Finding the pressure that gives GaS (R-3m) a chosen volume per atom

For GaS (R-3m) I look for the pressure at which the volume per atom comes to 19.8 Å³, within 0.1 Å³, using r2SCAN+D3(BJ) calculations in VASP 6.6.1. Keep in mind that the only settings I am able to compute are 0, 1, 2 and 4 GPa.

My first calculation is at 0 GPa. It gives 21.5 Å³. I have a value that is too high. Because pressure lowers the volume per atom, the next setting to try is 1 GPa, and it yields 20.9 Å³. A linear estimate based on the last two runs points to about 2.8 GPa. At 2 GPa, the nearest available setting, the result is 20.5 Å³. A straight line through the last two runs reaches the target at about 3.8 GPa. The nearest setting available is 4 GPa, which gives 19.7 Å³. This is close enough to the target of 19.8 Å³, and the search ends after four runs.